Finding the share of O replaced by S at which AuHg3O2 (Pmma) reaches a given mean nearest-neighbour distance

At which share of O replaced by S would the mean nearest-neighbour distance of AuHg3O2 (Pmma) come to 2.354 Å, within 0.020 Å? This was determined by PBE+D3(BJ) calculations in Quantum ESPRESSO 7.5. Calculations could be carried out only at 0, 25, 50, 75 and 100 %.

A first calculation was made at 0 %. The result was 2.203 Å. The first run sat at one end of the range of settings and fell short of the target. With settings left on one side only, 25 % was chosen next. It gave 2.247 Å. A straight line through the last two runs reached the target at about 86 %. The nearest setting available was 75 %, which gave 2.398 Å. From the last two runs, a linear estimate placed the target near 60 %. The nearest available setting, 50 %, gave 2.276 Å. Between the neighbouring settings 50 % and 75 % the result crossed the target of 2.354 Å, but neither setting gave a value within the tolerance, so no setting was found. The closest was 75 % at 2.398 Å. On a straight line between the two results, the target was reached at about 66 %.